Finding the strain along [11-20] under uniaxial stress at which TiMoN2 (P-6) has the desired volume per atom

At what strain along [11-20] under uniaxial stress does the volume per atom of TiMoN2 (P-6) reach 10.511 Å³, within 0.009 Å³? This is determined by calculations with r2SCAN in VASP. Only the settings -1, 0, +1 and +2 % are available for runs.

A first run is made at 0 %. It gives 10.539 Å³.

It is known that stretching a crystal usually gives it more volume. With the current value too high, this points to -1 % as the next setting, which gives 10.495 Å³.

Neither -1 % nor 0 % gives a result within the tolerance, although the target of 10.511 Å³ lies between them and no setting exists between the two. Of these, -1 % is closer, with 10.495 Å³. By a straight line between the two results, the target would be reached at about -0.6 %.